The question is at which thickness of a film with (11-20) faces the band gap of MgZnTe2 (P3m1) comes to 2.291 eV, within 0.040 eV. It was answered by calculations with PBE using SIESTA. No settings other than 4.5, 6.7, 8.9 and 11.2 Å can be used in the calculations.

A first run was made at 4.5 Å and gave 3.095 eV. With the first run placed at the end of the range and its value found to be too high, the settings on one side were excluded. The calculation at 6.7 Å followed and gave 2.610 eV. Continuing in the same direction, a run was made at 8.9 Å, which yielded 2.457 eV. The change was in the correct direction but insufficient. A run at 11.2 Å, further along, gave 2.291 eV. With this, the target was reached to within the tolerance after four runs in total.